Here the task is to pick, out of 8 crystals of space group P-4m2, one whose basal-plane lattice thermal conductivity at 300 K is 15.4 W/(m K), within 1.0 W/(m K). Each candidate is run separately with PBEsol in the unnamed plane-wave code. For each candidate, the transverse speed of sound is available from earlier calculations:

| candidate | transverse speed of sound (km/s) |
|---|---|
| Al3AsP2 | 3.916 |
| In3AsP2 | 2.444 |
| AlGaIn2Sb4 | 2.098 |
| Zn3CdO4 | 2.251 |
| GaAlAs2 | 3.025 |
| CuInS2 | 2.338 |
| Hg4Te3Se | 1.320 |
| InCuSe2 | 1.971 |

The choice is guided by a trend seen in earlier results for crystals of space group P-4m2: a higher transverse speed of sound mostly goes with a higher basal-plane lattice thermal conductivity at 300 K.

The first candidate is In3AsP2, and its basal-plane lattice thermal conductivity at 300 K comes out as 28.6 W/(m K).

Since the result is above the target, I picked InCuSe2, with a lower transverse speed of sound of 1.971 km/s, and got 8.8 W/(m K).

Based on a straight line through the previous two results, a transverse speed of sound of about 2.129 km/s should do it. That makes AlGaIn2Sb4 (2.098 km/s) the best choice left, and it gives 12.1 W/(m K).

To bring the value up, Zn3CdO4 is next, as its transverse speed of sound is higher (2.251 km/s). The result is 18.1 W/(m K).

After four runs, I have to report no hit. The guiding rule, together with what the runs gave, puts the transverse speed of sound of the wanted crystal between 2.098 km/s and 2.251 km/s, with 15.4 W/(m K) as the aim. No candidate left untried falls there. Nearest was Zn3CdO4, with 18.1 W/(m K).